We search 10 crystals that contain fluorine for a Debye temperature of 435.0 K, allowing a deviation of 7.0 K. The calculations, one candidate at a time, use PET-OMat-S in UPET 0.3.1.

Earlier calculations already give the volume per atom for each candidate, as listed in the following table.

```
candidate                  volume per atom (Å³)
SmCoPF (P4/nmm)                           14.52
Cs4Ni3HgF12 (R-3m)                        17.87
K2InCoF6 (Fm-3m)                          16.29
CaTlF3 (cubic perovskite)                 18.37
MgCdF4 (Cmmm)                             13.71
Tl2SiF6 (Fm-3m)                           17.97
SrClF (P4/nmm)                            20.45
WMoN3F3 (Cm)                              16.06
Li3CoF6 (R-3)                             10.25
KSnF3 (cubic perovskite)                  21.13
```

Earlier results for crystals that contain fluorine show that those with a larger volume per atom mostly have a lower Debye temperature, and we use this to guide the choice of candidates.

1. Our first choice is KSnF3. Its Debye temperature is 248.5 K.
2. The result lies below the target. Following the rule of thumb, we pick a crystal whose volume per atom is smaller, namely SmCoPF (14.52 Å³), and obtain 434.0 K.

The calculation for SmCoPF gives 434.0 K, within the tolerance, so we stop here after two runs.